Tuning the density of TaNb2AsO10 (Pm) through the pressure

Which pressure brings the density of TaNb2AsO10 (Pm) to 5.38 g/cm³, give or take 0.02 g/cm³? The answer comes from r2SCAN calculations in VASP. Results are available for 0, 4, 8, 12 and 16 GPa, and nowhere in between.

Starting at 4 GPa gives a value of 5.49 g/cm³. So far the result is too high, and pressure raises the density. This points to 0 GPa as the next setting. It gives 5.37 g/cm³. With the target of 5.38 g/cm³ met within the tolerance, the search ends.